## Crystals of space group Pm that contain phosphorus screened for a target longitudinal speed of sound

Calculations with PBEsol in VASP are used to identify which of 10 crystals of space group Pm that contain phosphorus has a longitudinal speed of sound of 6.6 km/s, to within 0.1 km/s. They are done one candidate at a time.

The following table gives the known mean atomic mass of every candidate.

\begin{tabular}{lr}
\hline
candidate & mean atomic mass (u) \\
\hline
Al4AsP3 & 34 \\
Al3GaAs2P2 & 45 \\
In4AsP3 & 78 \\
Ga4AsP3 & 56 \\
GaIn3Sb3P & 101 \\
Al3InP4 & 40 \\
Al3GaSb3P & 68 \\
Al7GaP8 & 32 \\
Al4PN3 & 23 \\
Al3GaSbAs2P & 57 \\
\hline
\end{tabular}

Among crystals of space group Pm that contain phosphorus, a higher mean atomic mass has mostly been found together with a lower longitudinal speed of sound in earlier results. The search makes use of this.

The calculation for Al3GaSb3P, the first candidate, yields 4.9 km/s. The value is below the target, which points to a lower mean atomic mass. Accordingly, Al3GaAs2P2 (mean atomic mass 45 u) is calculated and gives 6.3 km/s. A linear estimate from the last two results suggests a mean atomic mass of about 40 u. The closest remaining candidate is Al3InP4, at 40 u, which yields 6.6 km/s. With this value the target of 6.6 km/s is met within the tolerance, and this crystal is taken as the one sought.